The question is which of 13 crystals that contain oxygen reaches a band gap of 0.9 eV, within 0.2 eV. We answer it by calculating one candidate after the other with PBE+D3 in Quantum ESPRESSO 7.5. We did not relax the structures with the same method: that step had already been done with PBE. Each candidate's mean atomic mass is already available. The table below collects these values.

\begin{tabular}{lrr}
\hline
candidate & structure & mean atomic mass (u) \\
\hline
Mg2GeSnO6 & R3 & 33.6 \\
CuO & P4\_2/mmc & 39.8 \\
RbAlGeO4 & P6\_3 & 35.6 \\
Si2GeO6 & C2 & 25.0 \\
KBiO2 & R-3m & 70.0 \\
NaZnP2HO7 & P-1 & 21.9 \\
AlInCu2O4 & P-3m1 & 41.6 \\
Si2GeO6 & C222 & 25.0 \\
GaInCu2O4 & P-3m1 & 47.0 \\
Ge2N2O & Cmc2\_1 & 37.9 \\
Mg2Zn2CdCuO6 & Cm & 37.6 \\
AlInCu2O4 & P-31m & 41.6 \\
SiO2 & I4\_1/amd & 20.0 \\
\hline
\end{tabular}

To choose the next candidate, we use a trend seen in earlier results for crystals that contain oxygen: where the mean atomic mass is higher, the band gap is mostly smaller. First we calculate Si2GeO6 (C2) and find 4.6 eV. The value lies above the target. Moving to a higher mean atomic mass, we calculate GaInCu2O4, whose mean atomic mass is 47.0 u, and get 0.3 eV. The result is below the target. We therefore try AlInCu2O4 (P-31m), with a lower mean atomic mass of 41.6 u, and obtain 0.9 eV. This value is within the tolerance, so this crystal is the one we wanted.